We want the mean nearest-neighbour distance of Ti3Co3SiGe2 (P-6) to equal 2.3534 Å, within 0.0020 Å. The setting we vary is the pressure. Each run is a PBEsol calculation in Quantum ESPRESSO 7.5. Keep in mind that only a few settings are available. They are 0, 4, 8 and 12 GPa.

At 4 GPa, the first calculation yields 2.3809 Å. The current value is too high. Here the physics helps, since pressure usually brings the atoms closer together. The next setting is therefore 8 GPa. It gives 2.3669 Å. A linear estimate from the last two runs points to about 11.9 GPa. We cannot use that exact value. The closest setting is 12 GPa, and it gives 2.3543 Å. That is what we wanted. The target of 2.3534 Å is reached within the tolerance, and the search ends after three runs.